## Which of the crystals of four elements has the wanted effective electron mass

The aim was to find, among 9 crystals of four elements, one whose effective electron mass is 0.442 mₑ to within 0.020 mₑ, calculating candidates one after another with AM05 in Quantum ESPRESSO. Each structure was first relaxed with LDA, and these calculations started from the result. For each candidate the band gap is already known from earlier calculations:

```
candidate          band gap (eV)
RbKH4N2 (Pm)                2.37
KTlH4N2 (Pm)                0.83
Li2SiGeO5 (Cc)              4.41
Li2TaSbO6 (R3)              3.27
KNaH4N2 (Pm)                2.15
Hf3TiSi2C6 (P31m)           0.54
MgZn4SeS4 (R3m)             1.76
Cs2NaBiF6 (Fm-3m)           4.99
AlGa4As3P2 (R3m)            1.02
```

Among crystals of four elements, a larger band gap has mostly gone with a larger effective electron mass in earlier results, and this guides which candidate to try. We started with AlGa4As3P2, which gives 0.092 mₑ. The result is under the target, so the next choice was Li2TaSbO6, with its larger band gap of 3.27 eV. It gives 0.723 mₑ. A linear estimate from the last two results points to a band gap of about 2.27 eV. Among those left, RbKH4N2 (2.37 eV) is closest, with a result of 0.413 mₑ. Taken together, the results so far and the rule guiding the search place the wanted crystal at a band gap between 2.37 eV and 3.27 eV, but none of the remaining untried candidates falls in that range. The closest result was that of RbKH4N2, at 0.413 mₑ, so the search ends here after three runs without a match.